# Finding the strain along [110] under uniaxial stress at which BaZrO3 (cubic perovskite) reaches a target volume per atom

For BaZrO3 (cubic perovskite), we look for the strain along [110] under uniaxial stress that gives a volume per atom of 14.828 Å³ within 0.009 Å³. Each run is a calculation with r2SCAN in VASP. Each run must use one of the following settings: -2.4, -1.6, -0.8 and 0 %.

The run at 0 % serves as a starting point and gives 14.950 Å³. Because the current value is too high and stretching a crystal usually gives it more volume, the setting is moved accordingly. The run at −0.8 % gives 14.891 Å³. A straight line through the last two runs reaches the target at about −1.65 %. The nearest available setting is −1.6 %, which gives 14.833 Å³. The result falls within the tolerance, and the search stops after three runs.